The task is to find the share of Si replaced by Ge for which the lattice parameter a of Si2Sn (Cm) equals 17.922 Å, allowing 0.030 Å. Runs are done with PBE+D3(BJ) in CP2K 2026.2. We are restricted to 0, 12.5, 62.5, 75 and 100 %. Any other setting cannot be run.

Run 1, at 62.5 %, gives 18.275 Å. That is above the target. With only one point the direction is unclear, so a second run at 100 %, giving 18.519 Å. From a linear estimate the target lies at about 8 %. The run at 12.5 %, as near as is available, gives 17.995 Å. The last two runs, joined by a straight line, meet the target at roughly 0 %. Using 0 %, the nearest available, gives 17.930 Å. That meets the target of 17.922 Å within tolerance. No further runs needed.

The runs, tabulated in the order they were performed:

```
share replaced (%)   a (Å)
62.5                18.275
100                 18.519
12.5                17.995
0                   17.930
```